Our task is to find the biaxial strain in the (001) plane at which SiGe5N8 (Cc) has a minimum direct gap of 4.77 eV, within 0.02 eV. We shall do this by running HSE06 calculations in the unnamed plane-wave code. Before these calculations, the crystal structures were relaxed with a different method, PBEsol. Runs are possible at -2.4, -1.6, -0.8 and 0 %, and at no other settings in between or beyond these.

The first run, at -1.6 %, gives 4.64 eV. Since the result is too low and one point tells us nothing about the direction, we add a run at -0.8 %. This gives 4.49 eV.

The last two runs define a straight line, which crosses the target near -2.29 %. The closest setting on offer is -2.4 %. It gives 4.76 eV. This is within the tolerance, so the search ends here.

For reference, here are all of the runs from this example, in the order we made them.

```
strain (%)  minimum direct gap (eV)
-1.6                           4.64
-0.8                           4.49
-2.4                           4.76
```